## Finding the pressure that gives GaCuO2 (R-3m) a set maximum zone-centre phonon frequency without LO shift

We sought the pressure at which the maximum zone-centre phonon frequency without LO shift of GaCuO2 (R-3m) reached 754.49 cm⁻¹ to within 2.00 cm⁻¹, using PBEsol calculations in ABINIT. The search was limited to the settings for which runs were possible, namely 0, 2.5, 5 and 10 GPa.

The first run, at 2.5 GPa, gave 718.81 cm⁻¹. Too low, with no direction known from one run: the next run was at 10 GPa and gave 755.31 cm⁻¹. This was within the tolerance, and the search ended after two runs. Interpolated between the runs, 754.49 cm⁻¹ itself corresponded to about 9.83 GPa.